This entry records the search for a crystal, among 10 crystals with the zinc-blende structure, with an effective hole mass of 0.282 mₑ, within 0.010 mₑ. The effective hole mass is calculated with LDA in VASP, one candidate at a time.

Previous calculations give the following values of the minimum direct gap for the candidates.

```
candidate  minimum direct gap (eV)
MgTe                         2.389
BAs                          3.274
AlP                          3.207
AlSb                         1.518
BeS                          5.535
BSb                          2.843
BN                           8.812
CdTe                         0.634
BP                           3.423
ZnTe                         1.294
```

Previous results for crystals with the zinc-blende structure suggest that the effective hole mass is mostly larger when the minimum direct gap is larger, and the candidates are chosen accordingly. For the first candidate, CdTe, the calculation yields 0.129 mₑ. With the value too low, BP is chosen next for its larger minimum direct gap of 3.423 eV. The calculation returns 0.280 mₑ. The deviation from the target is within the tolerance, which identifies this crystal as the one sought.